The goal here is to find the share of Sc replaced by Ga at which ScN (zinc blende) has a lattice parameter a of 4.51 Å, within 0.02 Å. We answer this with PBEsol, using ABINIT 10.8.3. Calculations are available at 0, 25, 62.5, 75 and 100 % and at no other settings.

As a starting point, we take 62.5 %. The result is 4.63 Å. This is too high, and a single run does not show which way to go. So a second run is made at 25 %. It gives 4.76 Å.

A straight line through the last two runs reaches the target at about 97 %. The nearest available setting is 100 %, which gives 4.50 Å. That is close enough to 4.51 Å, and no further runs are needed.

All runs described so far are summarised below, in the order in which they were performed.

| share replaced (%) | a (Å) |
|---|---|
| 62.5 | 4.63 |
| 25 | 4.76 |
| 100 | 4.50 |